### Finding the biaxial strain in the (001) plane that gives InPt5P (P4/mmm) a chosen volume per atom

At which biaxial strain in the (001) plane does the volume per atom of InPt5P (P4/mmm) reach 16.180 Å³, within 0.020 Å³? Calculations with MACE-MPA-0 in MACE answer this. Calculations are available only at the following settings: -1.5, -0.75, 0, +0.75 and +1.5 %.

The first run, at 0 %, gives 16.075 Å³. The value so far is too low. Since stretching a crystal usually gives it more volume, the next setting should lie on the side this indicates, so we try +1.5 %. It gives 16.312 Å³. A linear estimate from the last two runs puts the target at about +0.66 %. The nearest setting we can use is +0.75 %, and it gives 16.193 Å³. With this, the target of 16.180 Å³ is met within the tolerance, and the search is complete.